**Matching a desired maximum zone-centre phonon frequency without LO shift within a set of crystals that contain phosphorus**

Which of 10 crystals that contain phosphorus reaches a maximum zone-centre phonon frequency without LO shift of 712.7 cm⁻¹, within 20.0 cm⁻¹? To answer this, I computed the maximum zone-centre phonon frequency without LO shift of one candidate at a time with LDA in the unnamed plane-wave code. The volume per atom of every candidate is known from earlier calculations and is given in the following table.

| candidate | structure | volume per atom (Å³) |
|---|---|---|
| In4Sb3P | P-43m | 31.2 |
| Ga3BSbP3 | Pmm2 | 19.0 |
| AlGa2P3 | Cc | 19.8 |
| Al2InBP4 | R3m | 19.0 |
| AlB3P4 | P-43m | 13.4 |
| B4PN3 | Pmm2 | 10.3 |
| Ga2BP3 | Cc | 16.4 |
| AlGa3SbP3 | Pmm2 | 21.6 |
| ZrPI | P3m1 | 25.5 |
| CoP6Te2 | P-62m | 18.8 |

Among crystals that contain phosphorus, a larger volume per atom has in earlier calculations mostly gone together with a lower maximum zone-centre phonon frequency without LO shift, and I relied on this to choose the next candidate. I began with In4Sb3P and found a maximum zone-centre phonon frequency without LO shift of 281.5 cm⁻¹. That is too low. Moving to a smaller volume per atom, I calculated ZrPI, whose volume per atom is 25.5 Å³, and found 325.4 cm⁻¹. This is too low, so I turned to a crystal with a smaller volume per atom: AlGa2P3, whose volume per atom is 19.8 Å³. It gave 443.8 cm⁻¹. With the result too low, I selected Ga2BP3, which has a smaller volume per atom of 16.4 Å³. It yielded 690.4 cm⁻¹. Since the result is below the target, the next candidate was AlB3P4, with a smaller volume per atom of 13.4 Å³. This gave 707.0 cm⁻¹. The crystal thus meets the criterion, and the search was complete after five runs.